### Candidate crystals that contain iodine for a prescribed band gap

The search covers 8 crystals that contain iodine. The target is a band gap of 2.79 eV with a tolerance of 0.10 eV, and each candidate is calculated singly with rSCAN in GPAW. The atomic positions and cell shapes had been optimised with rev-vdW-DF2 in advance. The candidates and their known mean atomic masses are listed below.

```
candidate  structure  mean atomic mass (u)
NbPI           P-6m2                 83.59
Ga2PI            R3m                 74.33
PbIBr            R3m                138.00
SiSeI2          C2/m                 90.21
Ge3I4Br2       P-3m1                 98.37
PbI2            Cmce                153.67
FeI2       CdI2 type                103.21
In2PI          P-6m2                 96.88
```

Earlier work on crystals that contain iodine links the mean atomic mass to the band gap. Where the mean atomic mass is higher, the band gap is mostly larger as well. This guides the selection.

The first candidate is Ge3I4Br2. Its band gap comes out as 1.39 eV.

Since the result is too low, a candidate with a higher mean atomic mass is chosen. PbIBr has a mean atomic mass of 138.00 u and gives 2.75 eV.

This crystal is therefore the one sought, and the search ends.